**Searching among crystals that contain indium for a given volume per atom**

Among 14 crystals that contain indium, we seek one whose volume per atom is 25.625 Å³, to within 0.700 Å³. Each candidate is calculated in turn with PW91, using SIESTA.

The mean atomic mass of each candidate is already known and is listed below.

\begin{tabular}{lr}
\hline
candidate & mean atomic mass (u) \\
\hline
Sr3InN3 (P6\_3/m) & 60 \\
InP (wurtzite) & 73 \\
Al3In2Sb4P (R3m) & 83 \\
Ga2InP3 (Cmc2\_1) & 58 \\
Al2InSb2As (P3m1) & 81 \\
ScIn3O6 (Cm) & 49 \\
GaInSbP (R3m) & 84 \\
ScAlIn2O6 (R3) & 40 \\
TaInO2 (P-6m2) & 82 \\
InNi2 (P6\_3/mmc) & 77 \\
In2AsP (P-4m2) & 84 \\
In2TeN (R-3m) & 93 \\
YIn3N4 (Cmmm) & 61 \\
InAu (P4/mmm) & 156 \\
\hline
\end{tabular}

For crystals that contain indium, earlier results indicate that the volume per atom is mostly larger where the mean atomic mass is higher. The choice of candidate is guided accordingly. For In2AsP, the first candidate, the volume per atom is found to be 28.441 Å³. As the result is too high, we proceed to InP, whose mean atomic mass of 73 u is lower. The calculation gives 26.766 Å³. A straight line through the last two results puts the target at a mean atomic mass of about 66 u. Of the remaining candidates, YIn3N4 comes nearest (61 u), and it gives 13.721 Å³. Consider what the calculations have established. By the guiding rule and the values already obtained, the sought crystal ought to have a mean atomic mass lying between 61 u and 73 u. Among the candidates not yet examined, none does. The search therefore finds no crystal, and the nearest result remains 26.766 Å³ for InP.